## Locating a target lattice parameter a for GaIn3Te4 (I-42m) by scanning the share of In replaced by Al

Using UPET at the PET-OMAD-S level, we search for the share of In replaced by Al that brings the lattice parameter a of GaIn3Te4 (I-42m) to 8.122 Å within 0.003 Å. We considered exclusively the values 0, 33.3, 66.7 and 100 %.

The first run, at 33.3 %, gives 8.132 Å. Above target after one run, the search continues at 0 %, with a result of 8.285 Å. Going back the other way to 66.7 % gives 8.124 Å. The result agrees with the target of 8.122 Å within the tolerance, and the search is complete.